Among 8 crystals that contain indium, one with a band gap of 3.3 eV within 0.1 eV is the goal. We compute the band gap candidate by candidate with RPBE in SIESTA. For each candidate, earlier calculations already provide the formation energy. The following table summarises these values.

```
candidate          formation energy (eV/atom)
GaInCu2O4 (P-3m1)                     -1.1131
Mg2Al3InS8 (R-3m)                     -1.0637
Al6InSb7 (R3m)                        -0.1925
InCuAg (P3m1)                          0.1020
In7Au4Bi (Amm2)                       -0.1541
AlInO3 (R32)                          -2.0987
Sc3InO6 (R3)                          -2.8958
Sc3InN4 (P4/mmm)                      -1.3601
```

The choice follows a trend from earlier results for crystals that contain indium: those with a higher formation energy mostly have a smaller band gap. First in line is InCuAg, with a calculated band gap of 0.0 eV. To raise the result, the next candidate is AlInO3, whose formation energy of -2.0987 eV/atom is lower. It gives 2.1 eV. Too low, so we pick a crystal with a lower formation energy. The choice is Sc3InO6, at -2.8958 eV/atom, which gives 3.7 eV. This search ends without success. Judging by the guiding rule and the results to date, the wanted crystal should show a formation energy from -2.8958 eV/atom to -2.0987 eV/atom. The candidates not yet tried all lie outside that interval. The closest value comes from Sc3InO6: 3.7 eV.